The aim is to find the isotropic strain at which Ta (bcc) has a pressure of −15.2 GPa to within 0.9 GPa. Each run is a PBEsol calculation in the unnamed plane-wave code. Runs are restricted to -3, -2.5, -2, -1.5, -1, -0.5, +1, +1.5, +2, +2.5 and +3 %, with no intermediate settings possible.

A first calculation at −3 % returns 22.4 GPa. The value so far is too high. Since compressing the lattice raises the pressure, the next run uses −0.5 %, which gives 3.2 GPa. A linear estimate from the last two points gives about +1.90 %. The closest setting available, +2 %, gives −11.0 GPa. The last step did not go far enough. Continuing in the same direction to +2.5 % yields −13.3 GPa. A straight line through the last two runs reaches the target at about +2.91 %. The nearest available setting is +3 %, which gives −15.5 GPa. The tolerance is met, and the search concludes.